The task was to set the biaxial strain in the (001) plane so that KHf2BiO6 (Amm2) had a minimum direct gap of 3.44 eV, within 0.02 eV. Calculations with PBE in VASP answered it. We could run the calculations at 0, +1.5, +3 and +4.5 % and at no other settings.

At +3 %, the first run gave 3.62 eV.

That was too high. One run did not show which way to go, so we tried +4.5 %. It gave 3.44 eV. With 3.44 eV at +4.5 %, the target was met. In total we made two runs.